We search for the biaxial strain in the (010) plane that brings the volume per atom of ZrHf4Ti3O4 (Cm) to 14.506 Å³. The tolerance is 0.030 Å³. All runs use r2SCAN in VASP. Calculations can be done for -1.6, -0.8, 0, +0.8 and +1.6 % and for no other setting.

A run at 0 % comes first. It gives 14.210 Å³.

The current value is too low. The next setting follows from physics, because stretching a crystal usually gives it more volume. We choose +0.8 %. It yields 14.368 Å³.

The last two runs, joined by a straight line, hit the target near +1.50 %. The closest available setting is +1.6 %, which gives 14.525 Å³.

The tolerance is met, so the search ends. It took three runs in total.

Here are the runs described above, listed in the order made.

| strain (%) | volume per atom (Å³) |
|---|---|
| 0 | 14.210 |
| 0.8 | 14.368 |
| 1.6 | 14.525 |